Which of 13 crystals that contain gallium comes to a minimum direct gap of 1.173 eV, give or take 0.100 eV? To find out, PBEsol calculations in ABINIT 10.8.3 are run for one candidate at a time.

Earlier calculations give the formation energy of each candidate, as listed in the table below.

| candidate | formation energy (eV/atom) |
|---|---|
| GaN (NiAs type) | −0.057 |
| AlGaInSb3 (Cm) | −0.098 |
| Al2GaBN4 (P3m1) | −0.998 |
| Al2GaInS6 (P-3m1) | −0.736 |
| Zn2GaIn3O8 (R-3m) | −1.607 |
| ZnAlGaO4 (Imma) | −2.282 |
| Sc2GaIn2N5 (Imm2) | −0.749 |
| Ga4AsP3 (R3m) | −0.376 |
| GaAu2BiO4 (P-3m1) | −0.795 |
| MgAlGaO4 (Imma) | −2.629 |
| ScGaInN3 (Cm) | −0.772 |
| Ga4SbAs3 (I-42m) | −0.252 |
| ScAlGaN3 (P3m1) | −1.182 |

The choice is guided by earlier results for crystals that contain gallium, in which the minimum direct gap mostly falls as the formation energy rises.

The crystal Ga4SbAs3 comes first, and its minimum direct gap turns out to be 0.160 eV. As the result is too low, the search moves to a lower formation energy and takes Al2GaBN4 (−0.998 eV/atom), which comes out at 3.427 eV. A linear estimate through the previous two points places the target at a formation energy near −0.483 eV/atom. Of the untried candidates, Ga4AsP3 with −0.376 eV/atom lies closest and comes out at 1.213 eV. This result lies within the tolerance, and the crystal is the one sought.